### A search over crystals of space group P2/m for a given formation energy

Among 11 crystals of space group P2/m, I looked for one with a formation energy of -2.1341 eV/atom to within 0.0900 eV/atom. The calculations were done with PBE in GPAW, one candidate at a time. Below, each candidate is listed with its mean atomic mass, which was known beforehand.

```
candidate   mean atomic mass (u)
ZnGaFe6                     58.8
Ni3Cu5                      61.7
TaRe2Mo                    162.3
Mn3ZnF8                     31.8
Mg5HgO6                     34.8
TiW7                       166.8
HfSn3O8                     55.2
CrCuWS4                     61.1
Cu4SiSnO8                   37.8
VAlCd4O8                    46.8
HfPd2PtGe2                 121.9
```

Among crystals of space group P2/m, a higher mean atomic mass has mostly gone with a higher formation energy in earlier results. That helped decide which candidate to try.

First came Ni3Cu5. Its formation energy came out at 0.0353 eV/atom. Since the result is above the target, I moved to a lower mean atomic mass and took Mn3ZnF8 (31.8 u), which gave -2.2769 eV/atom. The linear estimate from the last two results is a mean atomic mass of about 33.6 u. The remaining candidate nearest to that is Mg5HgO6, at 34.8 u, and it gave -2.1829 eV/atom. That matches the target of -2.1341 eV/atom within the tolerance, so this is the crystal I was looking for. It took three runs to find it.